For LiBiBr4 (single layer), we want to find the biaxial strain in its plane at which the mean nearest-neighbour distance comes to 2.846 Å, within 0.001 Å. We answer this with calculations using PBE in GPAW 26.7.0. We cannot choose any setting we like here. The only ones we can run are -0.5, 0, +0.5 and +1 %.

We begin at 0 %. This first run gives 2.842 Å.

Let us use what we know from physics. The current value is too low, and stretching a crystal usually moves its atoms apart. That points us toward +1 %, and the calculation gives 2.851 Å.

The last two runs define a straight line, and that line reaches the target near +0.44 %. The closest setting on offer is +0.5 %. It gives 2.846 Å.

This is close enough to the target of 2.846 Å, so the search ends after three runs.